### A target density of states near the Fermi level among crystals that contain tungsten

The search covers 13 crystals that contain tungsten and seeks a density of states near the Fermi level of 0.545 states/eV per atom, within 0.030 states/eV per atom. The density of states near the Fermi level of each candidate is calculated separately with PBE in GPAW 26.7.0. Structural relaxation preceded these calculations and was performed with LDA. Each candidate's mean atomic mass is known in advance and appears in the following table.

| candidate | structure | mean atomic mass (u) |
|---|---|---|
| WMoSi4 | Cmmm | 65 |
| TiWSi4 | F222 | 57 |
| TiWO5 | Amm2 | 45 |
| TaNbW2CN3 | P4mm | 87 |
| Nb2W3Mo2 | C2/m | 133 |
| WMo3N4 | P-6m2 | 66 |
| ZrV2W3 | Cmmm | 124 |
| HfTiW2Si4 | Pmm2 | 88 |
| HfV2W3 | Cmmm | 139 |
| TaCrWC | P-3m1 | 107 |
| TiTaW2 | Cmm2 | 149 |
| W2Te | P-3m1 | 165 |
| WP2 | Cmc2_1 | 82 |

The choice of candidates is guided by earlier results for crystals that contain tungsten, in which a higher mean atomic mass mostly coincides with a higher density of states near the Fermi level. The calculation for TaNbW2CN3, taken first, yields 0.362 states/eV per atom. Because the result is too low, ZrV2W3 is calculated next. Its mean atomic mass of 124 u is higher, and it yields 0.914 states/eV per atom. A linear estimate from the last two results puts the target near a mean atomic mass of 99 u. The nearest remaining candidate is TaCrWC (107 u), which yields 0.793 states/eV per atom. This result is too high, so the next candidate has a lower mean atomic mass: HfTiW2Si4, with 88 u. It gives 0.394 states/eV per atom. The search ends without a match. According to the results obtained and the rule guiding the search, the wanted crystal should have a mean atomic mass between 88 u and 107 u, yet no candidate still untried falls in this range. The nearest value, 0.394 states/eV per atom, belongs to HfTiW2Si4.